Which of 11 crystals that contain indium has a formation energy of -0.89 eV/atom, within 0.07 eV/atom? Candidates are calculated one at a time, using MACE-MPA-0 in MACE.

The volume per atom of every candidate is known from earlier calculations. It is listed below.

| candidate | volume per atom (Å³) |
|---|---|
| Y2Sc2GaInN6 (C2) | 12.8 |
| In6TeC3S2 (Cm) | 23.0 |
| Li2GaInO4 (P-3m1) | 12.6 |
| Al2In6Te7S (Amm2) | 32.1 |
| YGaIn2O6 (P-6m2) | 13.6 |
| AlIn3As4 (R3m) | 28.0 |
| InAsO3 (R3m) | 16.1 |
| AlGa2InSb4 (Pmm2) | 31.3 |
| In3Ag3Sb2 (Pmm2) | 26.6 |
| InAg3Bi2O6 (C2/m) | 17.6 |
| Nb3In (Pm-3n) | 18.9 |

The choice is guided by earlier results for crystals that contain indium. There, a larger volume per atom usually means a higher formation energy.

InAsO3 is calculated first. It gives -1.53 eV/atom.

Too low. In6TeC3S2, with a larger volume per atom of 23.0 Å³, comes next. It yields 0.35 eV/atom.

A straight line through the last two results puts the target at a volume per atom of about 18.4 Å³. Of the remaining candidates, Nb3In comes nearest, at 18.9 Å³. It gives 0.00 eV/atom.

Too high. InAg3Bi2O6, with a smaller volume per atom of 17.6 Å³, comes next. It yields -0.99 eV/atom.

The target of -0.89 eV/atom was not reached. The results point to a volume per atom between 17.6 Å³ and 18.9 Å³ for the wanted crystal. This follows from the rule that guided the search. No untried candidate has a volume per atom in that window. The best result was -0.99 eV/atom, for InAg3Bi2O6.